The target is a volume per atom of 17.32 Å³ for Ga2AsN (P3m1), with a tolerance of 0.02 Å³. The setting varied is the biaxial strain in the (10-10) plane. Each run uses PBE+D3 in CP2K. Calculations could be carried out at -0.5, 0, +0.5 and +1 % and at no other settings.

The starting point is 0 %. It gives 17.13 Å³. The value obtained so far is too low. Since stretching a crystal usually gives it more volume, the search moves to +1 %. This run gives 17.33 Å³. The result is within the tolerance. No further runs are needed. The exact target of 17.32 Å³ would lie at roughly +0.950 %, by interpolation between the runs.